The biaxial strain in the (10-10) plane is varied until the volume per atom of Al2PN (P3m1) comes to 15.078 Å³, within 0.020 Å³. The runs use MACE-MPA-0 in MACE 0.3.16. The available settings are -2.25, -1.5, -0.75 and 0 %, and no others can be run.

Starting at 0 %, the calculation gives 15.199 Å³.

The current result is too high, and stretching a crystal usually gives it more volume. The search therefore continues with -0.75 %, which gives 15.074 Å³.

This result is close enough to the target, so no further run is needed.

If one interpolates between the runs, exactly 15.078 Å³ falls at about -0.726 %.